Out of 8 crystals of space group P3m1, which one has a mean nearest-neighbour distance of 2.668 Å within 0.030 Å? Candidates are calculated one at a time with PBE+D3 in Quantum ESPRESSO to answer this.

Below are the candidates together with their mean atomic mass, which is known already.

```
candidate  mean atomic mass (u)
GaAlAs2                    61.6
GaAlP2                     39.7
GaAlN2                     31.2
ZnCd2Te3                  112.2
GaAlSb2                    85.1
Al2GaN3                    27.6
Zn2SbI                     94.9
Zn5CdSe6                   76.1
```

In earlier results for crystals of space group P3m1, those with a higher mean atomic mass have mostly had a larger mean nearest-neighbour distance as well, and this guides the choice here.

Starting with GaAlAs2, the calculation gives 2.466 Å. Being too low, this calls for a candidate with a mean atomic mass that is higher. GaAlSb2, at 85.1 u, gives 2.672 Å. This crystal fits the requirement, so no further candidates need to be checked.